Goal of this search: an electron mean free path at 300 K of 40.06 nm for Cu (fcc), with a tolerance of 0.08 nm. The setting varied is biaxial strain in the (001) plane. Calculations use PBEsol in the unnamed code. We may pick from -1.6, -0.8, 0, +0.8 and +1.6 %. No other setting can be run.

At 0 %, the first run gives 40.45 nm. That is too high. One run does not show which way to go. So a second run follows at +1.6 %. It gives 39.51 nm. Draw a straight line through the last two results. It hits the target at about +0.66 %. We run the nearest setting, +0.8 %, and get 40.03 nm. That is close enough to 40.06 nm. The search stops after three runs.

The table below lists every run described above, in the order in which it was made.

| strain (%) | electron mean free path at 300 K (nm) |
|---|---|
| 0 | 40.45 |
| 1.6 | 39.51 |
| 0.8 | 40.03 |